# Mean nearest-neighbour distance of CuGe4Te2Se3 (I4mm) as a function of pressure, and where it meets the target

We want to know at which pressure the mean nearest-neighbour distance of CuGe4Te2Se3 (I4mm) comes to 2.604 Å, give or take 0.001 Å. The calculations were done with PBEsol in VASP. I should say that runs are possible at 0, 1, 2, 3 and 4 GPa and at nothing in between.

At 2 GPa, the first calculation gave 2.607 Å.

The value so far is too high. Since pressure usually brings the atoms closer together, the next setting belongs on the side that corrects this, so I tried 4 GPa, which gives 2.598 Å.

Drawing a straight line through the last two results puts the target at roughly 2.7 GPa. The closest setting I could use was 3 GPa, and it gave 2.604 Å.

This result is close enough to 2.604 Å, so no further runs are needed. The search took three runs in total.